At what pressure does the volume per atom of HfTiO4 (P-4m2) come to 10.199 Å³, within 0.030 Å³? To find out, we ran PET-MAD-S 1.6 calculations in UPET 0.3.1 at several settings. The settings open to us are 0, 3, 6, 9 and 12 GPa, and no runs are possible in between.

At 0 GPa, the first calculation yields 10.528 Å³. Our current value is too high. Physics points the way here: pressure lowers the volume per atom. Following that, we moved to 3 GPa and obtained 10.354 Å³.

Drawing a straight line through the last two results puts the target near 5.7 GPa, so we run at 6 GPa, the closest setting available, and get 10.193 Å³. With that, the result sits within the tolerance of the target, and the search closes after three runs.